Locating a crystal with a set density of states at the Fermi level among crystals that contain indium

Calculations with PBE in the unnamed code are made for one candidate at a time to find which of 14 crystals that contain indium has a density of states at the Fermi level of 0.240 states/eV per atom to within 0.040 states/eV per atom. Earlier calculations give the following values of mean nearest-neighbour distance for the candidates.

| candidate | structure | mean nearest-neighbour distance (Å) |
|---|---|---|
| ScTiIn2O6 | I4/m | 2.046 |
| CaInAs | P-62m | 3.050 |
| InSb | NiAs type | 3.087 |
| InNi2As | Pmn2_1 | 2.442 |
| In2SbP | R3m | 2.659 |
| GaInSbAs | R3m | 2.654 |
| InGeBiSe4 | I-4m2 | 2.833 |
| Ta2InMo | Heusler | 2.872 |
| In3AsP2 | P4mm | 2.618 |
| InAg3O2 | R-3m | 2.139 |
| GaInGeSe4 | I-4m2 | 2.646 |
| NaGaInCuO4 | P3m1 | 2.018 |
| InMo | CsCl type | 2.870 |
| InBSbAs | R3m | 2.321 |

Earlier results for crystals that contain indium show that those with a larger mean nearest-neighbour distance mostly have a higher density of states at the Fermi level. This guides the choice of candidates.

The first candidate is InSb. Its density of states at the Fermi level comes out as 0.532 states/eV per atom. This is too high, so a crystal with a smaller mean nearest-neighbour distance is next: InGeBiSe4, with 2.833 Å. It gives 0.225 states/eV per atom. That matches the target of 0.240 states/eV per atom, so this crystal is the one sought. The search is complete after two runs.